To find which of 14 crystals of four elements reaches a band gap of 4.7 eV within 0.2 eV, the band gap is calculated for one candidate after another with HSE06 in the unnamed code.

Candidates and their formation energy, from prior calculations:

```
candidate            formation energy (eV/atom)
Al4Co2CuRu (I4/mmm)                     -0.5175
TaWMo2N4 (Amm2)                         -0.4768
MgBeSi2As4 (I-4)                        -0.3093
Mg2SiGeAs4 (I-4)                        -0.3793
KSrZr2O6 (P4/mmm)                       -2.8666
MgBeGe2As4 (I-4)                        -0.2645
Sr2TiPtO6 (I4/m)                        -2.4227
Ca2ZnWO6 (I4/m)                         -2.4659
AlGaPN (I-4m2)                           0.1218
Sr2NiCuSb2 (P-6m2)                      -0.7813
La2AlInO6 (R-3)                         -2.9717
ScZrTaO6 (P4_2nm)                       -3.4015
TaNb4C2N3 (P-6m2)                       -0.8811
Zr2TiSiO8 (Cmm2)                        -3.1586
```

Earlier results for crystals of four elements show that those with a higher formation energy mostly have a smaller band gap. This guides the choice.

First calculated: Mg2SiGeAs4, at 1.9 eV. This is too low, so the next candidate has a lower formation energy: Ca2ZnWO6, with -2.4659 eV/atom. It gives 4.7 eV. This crystal meets the criterion, so no further candidates are checked.